I sought the share of Cl replaced by Br at which the mean nearest-neighbour distance of NaCl (rock salt) comes to 2.8402 Å with a tolerance of 0.0090 Å, running rSCAN calculations in GPAW 26.7.0 at several settings. The available data are limited to the settings 0, 25, 50, 75 and 100 %.

I started the search at 0 %, where the value comes out as 2.7968 Å. I began at one end of the range of settings, and the result there was too low. All remaining candidates lie on the opposite side, so the second run uses 50 %. It gives 2.8885 Å. From the last two runs, a linear estimate puts the target at roughly 24 %. At 25 %, the nearest available setting, the result is 2.8452 Å. This meets the target of 2.8402 Å within the tolerance, which concludes the search.